To find an ionisation energy of 4.796 eV within 0.100 eV among 16 films with (100) faces, we calculated the candidates one at a time with LDA in SIESTA 5.4.2. Before these calculations, all structures had been relaxed with PBE. Earlier calculations give the band gap of each candidate, listed below.

```
candidate,crystal structure,film,band gap (eV)
Zn5TeSe4(100),I-4m2,6.2 Å,1.70
GaIn2N3(100),Cmc2_1,15.6 Å,0.47
Al2GaAs3(100),Imm2,8.1 Å,1.14
Li3PSe2S2(100),P-42_1m,12.3 Å,1.97
Si5Ge(100),Imm2,"7.8 Å, H-capped",1.13
ZnCd4Te5(100),Imm2,4.6 Å,2.17
ZnHg2Te2Se(100),I-4m2,4.5 Å,1.44
YSc4N5(100),C2/m,18.8 Å,0.23
Zn4CdSe5(100),I-4m2,4.1 Å,2.35
YClO(100),P4/nmm,5.9 Å,3.21
HfWO4(100),P-1,5.0 Å,0.35
Al2GaInN4(100),I-4,11.5 Å,0.40
MgCd3HgTe5(100),Imm2,9.4 Å,1.30
In2O3(100),C2/m,12.9 Å,0.72
Si2Sn(100),I-4m2,"6.2 Å, H-capped",0.94
Ge3Sn(100),Pmn2_1,"8.4 Å, H-capped",1.10
```

For films with (100) faces, earlier results point to a rule: a larger band gap usually means a higher ionisation energy. That guides the choice of candidates.

Starting with Li3PSe2S2(100), we get 5.900 eV.

Too high. We move to a smaller band gap and try Si2Sn(100) (0.94 eV), which gives 4.690 eV.

From the last two results, a straight line suggests a band gap of roughly 1.03 eV. We try Ge3Sn(100) (1.10 eV), the nearest remaining, and get 4.803 eV.

So this is the crystal we were looking for.